The question here is at which biaxial strain in the (001) plane the mean nearest-neighbour distance of Al2SbAs (P-4m2) reaches 2.5853 Å, within 0.0020 Å. I answer it with calculations using SevenNet-l3i5 in SevenNet 0.13.0. The setup allows runs at 0, +1, +2 and +3 %, with no settings in between or beyond these.

Starting at 0 %, the calculation gives 2.5716 Å. So far the result is too low. It is known that stretching a crystal usually moves its atoms apart. That points to +2 % as the next setting, and it gives 2.5894 Å. The target lies between the results at 0 % and +2 %, so the next run is at +1 %, between them. It gives 2.5804 Å. The target of 2.5853 Å sits between the results for +1 % and +2 %, two neighbouring settings, and neither result is close enough. So the search stops here without a match. The closest run is +2 %, which gives 2.5894 Å. A straight line between the two results would cross the target at about +1.5 %.